Our aim is to tune the biaxial strain in the (10-10) plane until the minimum optical phonon frequency of SrAlGeH (P3m1) equals 113.9 cm⁻¹ within 0.5 cm⁻¹, with every step computed using PBEsol in VASP 6.6.1. Runs can be made at -1, 0, +1 and +2 %, but not at values in between or beyond these.

The search opens with a run at -1 %, and the result is 123.9 cm⁻¹. The first run already used a setting at one end of the available range, and its value came out too high. Only settings on one side of it are therefore left to try, so the search moves on to +1 %, which gives 116.0 cm⁻¹.

From the last two points, a straight line hits the target at about +1.5 %. Running at +2 %, as close as the settings allow, yields 113.8 cm⁻¹. The result is close enough to the target value of 113.9 cm⁻¹ to fall within the tolerance, and the search is complete after three runs.